### Choosing the biaxial strain in the (110) plane for a set volume per atom in CuAs2O4 (P4_2/mbc)

This search looks for the biaxial strain in the (110) plane that gives CuAs2O4 (P4_2/mbc) a volume per atom of 15.06 Å³ ± 0.03 Å³. The runs are made with PET-OMat-S+D3(BJ) in UPET. Results can be obtained at -1.5, -0.75, 0, +0.75 and +1.5 % only.

The search begins at +1.5 %, which gives 15.39 Å³.

So far the value is too high. It is known that stretching a crystal usually gives it more volume. This points to 0 % as the next setting. The result is 15.04 Å³.

This is within the tolerance. The search ends.

Interpolation between the runs puts exactly 15.06 Å³ at about +0.086 %.